Which of the 11 crystals of space group F-43m has a maximum zone-centre phonon frequency without LO shift of 197.62 cm⁻¹, to within 4.00 cm⁻¹? Calculations with LDA in GPAW answer this, taking one candidate at a time. Known bulk modulus of the candidates (earlier calculations):

```
candidate  bulk modulus (GPa)
TaNbRuW                   275
MgCuPdSn                  121
TaW2Mo                    297
LiAgPtSn                  126
TiTaRuW                   261
LiMgRhSn                  105
LiMgAgSn                   66
LiZnPtSn                  118
MgAgPdSn                  113
TaRuW2                    308
Fe2CoGe                   249
```

Rule from earlier results, limited to crystals of space group F-43m: a higher bulk modulus mostly goes with a lower maximum zone-centre phonon frequency without LO shift. This rule guides the choice.

1. MgAgPdSn is calculated first. Its maximum zone-centre phonon frequency without LO shift is 227.02 cm⁻¹.
2. The result exceeds the target. The next candidate has a higher bulk modulus: LiAgPtSn (126 GPa), giving 335.71 cm⁻¹.
3. For LiAgPtSn the value departs from the target against the expected trend. Factors other than the bulk modulus evidently contribute, and the search proceeds. Since the value lies above the target, TaRuW2 is chosen for its higher bulk modulus of 308 GPa. It yields 195.41 cm⁻¹.

This crystal is the one sought, and the search ends after three runs.